Goal: a density of 6.01 g/cm³ (within 0.01 g/cm³) for HfTi3Se8 (C2/m), reached by changing the biaxial strain in the (001) plane. Calculations were done with PBEsol in VASP 6.6.1. Only the settings -0.75, 0, +0.75 and +1.5 % were available for the runs.

We started at 0 %, which gave 6.13 g/cm³. Because stretching a crystal usually lowers its density and the last result was too high, the next setting followed directly: +0.75 %. Its run gave 6.06 g/cm³. Following a straight line through the last two points, the target should be reached near +1.29 %. We used +1.5 %, the nearest available setting, and obtained 6.00 g/cm³. This was within the tolerance, so the search ended after three runs.